### Finding the pressure that gives ZrPt3Si3Ge (Pm) the wanted lattice parameter b

This search concerns ZrPt3Si3Ge (Pm). We want the pressure at which its lattice parameter b is 3.8296 Å, within 0.0020 Å. All runs use PBE in CP2K. The available settings are 0, 4, 8 and 12 GPa. No other values can be used.

The first run is at 0 GPa. It gives 3.8517 Å. With 8 GPa we get 3.8289 Å. We chose this setting because the last value was too high and pressure usually shortens the lattice parameters. That meets the target of 3.8296 Å. No more runs are needed. An interpolation between the runs puts exactly 3.8296 Å at about 7.75 GPa.